Using PBEsol in Quantum ESPRESSO, I looked for the biaxial strain in the (001) plane that brings the in-plane stress of AlGaPN (Pmm2) to 1.720 GPa, to within 0.300 GPa. I should say that runs are possible at -2, -1, +1 and +2 % and at nothing in between.

I started at -2 %, which gave -3.543 GPa. Up to now the value is too low. It is known that more stretching needs more tensile stress. Following that, the search moves on to +1 %, where the result is 1.682 GPa. That meets the target within the tolerance, so there was no need to go further. In all, the search used two runs.